Among 14 silicon vacancies, which reaches a defect formation energy of 2.1 eV to within 0.1 eV? Calculations with CP2K at the PBE level, one crystal at a time, decide it.

Each candidate's outward shift of the neighbours, from earlier calculations:

| candidate | crystal structure | defect | mean outward shift of neighbours (Å) |
|---|---|---|---|
| SiSn7 | P-43m | Si vacancy, cell of 31 atoms | −0.5 |
| Pd6Si2Ge | P3 | Si vacancy (site 2 of 2), cell of 26 atoms | −0.1 |
| Si2GeSn | P-4m2 | Si vacancy, +2.4% biaxial strain in the (001) plane, cell of 31 atoms | −0.2 |
| SiGe2Pb | P3m1 | Si vacancy, cell of 35 atoms | −0.4 |
| Si2Ge | C2/m | Si vacancy (site 4 of 4), cell of 35 atoms | −0.1 |
| Si5Ge4Sn3 | P3m1 | Si vacancy (site 2 of 5), cell of 35 atoms | −0.5 |
| Si7Ge | I-42m | Si vacancy (site 1 of 3), cell of 31 atoms | −0.2 |
| SiGe2 | C2/m | Si vacancy (next to 2 Ge and 2 Si), cell of 35 atoms | −0.5 |
| Co2NiSi6 | P-3m1 | Si vacancy (next to 3 Co, 1 Ni and 6 Si), cell of 35 atoms | 0.0 |
| TiTa2Si4Ge2 | C2 | Si vacancy (next to 2 Ge, 7 Si, 2 Ta and 3 Ti), cell of 26 atoms | 0.0 |
| SiGe3 | P-4m2 | Si vacancy, cell of 31 atoms | −0.2 |
| Si4Ge7Sn | P3m1 | Si vacancy (site 3 of 4), cell of 47 atoms | −0.5 |
| Ge2SiN4 | Imma | Si vacancy, cell of 27 atoms | 0.4 |
| Si5Ge2SnC4 | Cm | Si vacancy (site 1 of 5), cell of 23 atoms | 0.8 |

Following earlier results for silicon vacancies, in which a larger outward shift of the neighbours mostly came with a higher defect formation energy, the choice is made accordingly.

First up is the Si vacancy in SiGe2Pb: 0.0 eV. Below the target, hence the Si vacancy in Co2NiSi6 next, whose outward shift of the neighbours of 0.0 Å is larger. Result: 2.1 eV. At 2.1 eV, the Si vacancy in Co2NiSi6 satisfies the target of 2.1 eV after two runs.